We search for the biaxial strain in the (001) plane that brings the volume per atom of AuBr (I4_1/amd) to 29.716 Å³ ± 0.080 Å³, using MACE-MPA-0+D3(BJ) in MACE. Only -1.5, 0, +1.5 and +3 % can be used as settings for the runs.

A first calculation at 0 % returns 28.640 Å³.

The search moves to +3 %, because the value is too low and stretching a crystal usually gives it more volume. The result there is 29.718 Å³.

This meets the target within the tolerance, which ends the search.